Using HSE06@PBE in GPAW 26.7.0, we calculate the minimum direct gap of 10 crystals that contain gallium one after the other until one of them comes within 0.1 eV of 3.3 eV. All structures used here were first relaxed with PBE.

The table below lists the mean atomic mass of each candidate, which is already known.

| candidate | structure | mean atomic mass (u) |
|---|---|---|
| AlGaS3 | R3c | 38.58 |
| GaInO3 | P6_3/mmc | 46.51 |
| AlGaSbP | Cm | 62.36 |
| GaAlN2 | R-3m | 31.18 |
| AlGa5N6 | Cm | 38.30 |
| Ga2InN3 | P-3m1 | 49.38 |
| Ga2O3 | C2/m | 37.49 |
| AlGa4InN6 | Cm | 42.06 |
| YGaInN3 | Imm2 | 52.58 |
| Ga4In4As3P5 | P1 | 69.86 |

In crystals that contain gallium, as earlier results show, the minimum direct gap mostly decreases as the mean atomic mass becomes higher. This served as our guide in the search.

For AlGaSbP, the first candidate, the calculated minimum direct gap is 1.1 eV.

The result is below the target. We therefore pick Ga2O3, whose mean atomic mass is lower at 37.49 u, and obtain 3.7 eV.

A straight-line estimate through the latest two results gives a mean atomic mass of about 41.32 u. Of the candidates not yet calculated, AlGa4InN6 lies nearest, at 42.06 u, and yields 2.7 eV.

The next candidate is chosen with a straight line through the last two results, which meets the target at a mean atomic mass of about 39.32 u. This is closest to AlGaS3 (38.58 u), which gives 2.4 eV.

With AlGaS3 the value went the wrong way, contrary to the rule of thumb. This shows that the mean atomic mass alone does not decide the result, and the search goes on. To bring the value up, we take AlGa5N6, which has a lower mean atomic mass (38.30 u). This gives 3.3 eV.

That matches the target of 3.3 eV, and the search stops after five runs.